Which of 10 crystals of space group P-6m2 has a maximum zone-centre phonon frequency without LO shift of 650.03 cm⁻¹, to within 20.00 cm⁻¹? The maximum zone-centre phonon frequency without LO shift is calculated with PBE in GPAW, one candidate at a time.

Below are the candidates and their already known mean atomic mass.

| candidate | mean atomic mass (u) |
|---|---|
| KBa2PCl2 | 69.3 |
| RbBa2PCl2 | 77.0 |
| Sc2BeP2Te | 48.1 |
| ZrTaSe2 | 107.5 |
| TiMoGe2 | 72.3 |
| La2Be3P4 | 47.6 |
| SiSn | 73.4 |
| TiMoCS | 47.0 |
| ScTaS2 | 72.5 |
| CsBa2PCl2 | 84.9 |

For crystals of space group P-6m2, earlier results link a higher mean atomic mass with a lower maximum zone-centre phonon frequency without LO shift in most cases. That trend steers the choice of candidate. The first candidate is KBa2PCl2, with a maximum zone-centre phonon frequency without LO shift of 247.96 cm⁻¹. Too low. The next candidate should have a lower mean atomic mass, so TiMoCS (47.0 u) is tried. It gives 650.65 cm⁻¹. Having found the crystal that meets the target, the search stops after two runs.